## Selection by formation energy within a set of crystals that contain calcium

To determine which of 11 crystals that contain calcium has a formation energy of −1.3827 eV/atom (tolerance 0.0900 eV/atom), successive r2SCAN calculations were performed in the unnamed code, one candidate at a time. Earlier calculations provide the volume per atom of each candidate. These are collected in the following table.

```
candidate     structure  volume per atom (Å³)
Ca3GeS             Pnma                 27.75
CaCuSe2          P4/mmm                 22.97
CaPdBN           P4/nmm                 13.46
SrCaNb2O6         Fm-3m                 12.97
SrCaHfSnO6         Pmmm                 13.47
Ca2GaSbO6        P4/mmm                 11.82
Ca2ZrHfO6         Fm-3m                 13.75
SrCaTiPbO6          I-4                 12.86
BaCaH4           Pmn2_1                 15.19
Cs3Rb2Ca2As3       Imm2                 38.16
Ca3SnSe4           Pmmm                 26.67
```

Among crystals that contain calcium, earlier results show that a larger volume per atom generally goes with a higher formation energy. This trend guided the choice of candidates.

The initial candidate was SrCaHfSnO6, whose formation energy came out at −2.9804 eV/atom. To raise the value, a candidate with a larger volume per atom was selected. Ca3SnSe4, with 26.67 Å³, gave −1.8238 eV/atom. The result lies below the target. The next candidate, Ca3GeS, has a larger volume per atom (27.75 Å³) and gave −1.3386 eV/atom. As the value lies within the tolerance, this is the crystal sought, found after three runs.